The aim was to find, among 16 crystals of four elements, a crystal whose formation energy is -0.69 eV/atom to within 0.10 eV/atom. Each candidate was calculated separately using PBEsol in VASP 6.6.1.

The table below gives the volume per atom of the candidates, taken from earlier calculations.

```
candidate            volume per atom (Å³)
AlB2AsN2 (Cm)                      15.375
TiV2WO8 (P2)                       10.245
NdYTa2O8 (P2)                      12.527
CoPdRuSi6 (Imm2)                   14.092
Ta2NbMoC4 (Cmm2)                   11.077
Mn2CoCuSb2 (P-4m2)                 16.767
Ga4SbAs2P (I-42m)                  23.301
MnCoAs2P2 (P2)                     13.795
Ni3RuSiGe3 (Pm)                    13.172
Ba2NaBrO6 (Fm-3m)                  13.546
Zr2AlRh4Sb (R-3m)                  16.214
In2Cu2Ag2Au3 (P3m1)                16.609
Sr2ZrSnO6 (P4/mcc)                 13.513
Mg3ZnSi4O12 (C2)                   10.940
Zn6TeSe3S2 (Cm)                    22.134
Al3GaAs2N2 (P-4m2)                 15.962
```

As a guide, earlier results for crystals of four elements suggest that a larger volume per atom usually goes with a higher formation energy, and candidates are chosen on that basis.

The calculation for Ba2NaBrO6, the first candidate, gives -1.57 eV/atom. That is too low, so the next candidate should have a larger volume per atom: In2Cu2Ag2Au3, at 16.609 Å³. It gave -0.06 eV/atom. A linear estimate from the last two results points to a volume per atom near 15.331 Å³. The closest remaining candidate is AlB2AsN2, at 15.375 Å³, which gives -0.66 eV/atom. The result agrees with -0.69 eV/atom, which identifies this crystal as the one sought.